The strain along [100] under uniaxial stress at which SnSiO4 (P2) reaches a chosen band gap

Using PBEsol as run in the unnamed code, calculations are performed for SnSiO4 (P2) at several values of the strain along [100] under uniaxial stress until its band gap lies within 0.01 eV of 2.17 eV. For this question, the available settings are -1.5, 0, +1.5 and +3 %. Runs at any setting in between cannot be made.

At −1.5 %, the first run gives a value of 2.24 eV. With the first run at an extreme setting and its value too high, all remaining choices lay on one side. Of these, +1.5 % was taken next. Its result was 2.15 eV. The target lies between the results at −1.5 % and +1.5 %, so the next run is made at 0 %, between the two. It gives 2.20 eV. Since the target of 2.17 eV falls between the results for 0 % and +1.5 %, and these are neighbouring settings, no setting in between is available to try. Neither result is within the tolerance, so the search stops here. The better of the two is +1.5 %, with 2.15 eV, and interpolating linearly gives about +0.9 % as the point where the target would be met.

The runs discussed so far are summarised in the table below, which keeps the order in which they were performed.

| strain (%) | band gap (eV) |
|---|---|
| −1.5 | 2.24 |
| 1.5 | 2.15 |
| 0 | 2.20 |